The aim is to identify, among 14 crystals that contain bismuth, a crystal with a band gap within 0.100 eV of 1.510 eV. The band gap is obtained with r2SCAN+D3(BJ) in GPAW for a single candidate at a time. Structural relaxation preceded these calculations and was carried out with PBEsol.

Each candidate is listed below with its mean atomic mass, a quantity already known:

| candidate | structure | mean atomic mass (u) |
|---|---|---|
| GaInBiAs | Pmm2 | 117.11 |
| LaAl2BiO6 | R32 | 49.78 |
| CuBiS2 | Pnma | 84.16 |
| AgBiS2 | R-3m | 95.24 |
| Na6BiAs | P-6m2 | 52.73 |
| BiAs | NiAs type | 141.95 |
| CuBiTe2 | Pnma | 131.93 |
| CsKAgBiI4Br2 | I-4m2 | 115.63 |
| CaBi2 | Cmcm | 152.68 |
| Mg3Bi2 | P-3m1 | 98.17 |
| CsBiF6 | R-3 | 56.98 |
| CaBi3 | Cu3Au type | 166.75 |
| SrBi3 | Cu3Au type | 178.64 |
| LaBi3 | Cu3Au type | 191.46 |

The choice follows a trend seen in earlier results for crystals that contain bismuth, in which a higher mean atomic mass mostly goes with a smaller band gap.

Starting with SrBi3, one obtains a band gap of 0.000 eV. A lower mean atomic mass is called for, as the last value was too low. For GaInBiAs, with a mean atomic mass of 117.11 u, the calculation gives 0.000 eV. Since the value is too low, Na6BiAs is calculated next, its mean atomic mass (52.73 u) being lower. The result is 0.308 eV. Being too low, this result points to a crystal with a lower mean atomic mass. The choice falls on LaAl2BiO6 (49.78 u), which yields 3.186 eV. The search ends without a match. From the results so far and the rule that guided the search, the wanted crystal should have a mean atomic mass between 49.78 u and 52.73 u. None of the untried candidates falls in that range. The closest result was that of Na6BiAs, at 0.308 eV.